To find out at which biaxial strain in the (001) plane the volume per atom of Cu2HgSnSe4 (I-42m) equals 25.05 Å³ within 0.03 Å³, a series of r2SCAN runs was made in VASP. Runs exist for -1.2, 0, +1.2 and +2.4 % and for no other settings.

Starting at 0 %, we get 24.72 Å³.

The value so far is too low. Since stretching a crystal usually gives it more volume, the next setting to try is +2.4 %, which gives 25.06 Å³.

That result is within the tolerance, which ends the search.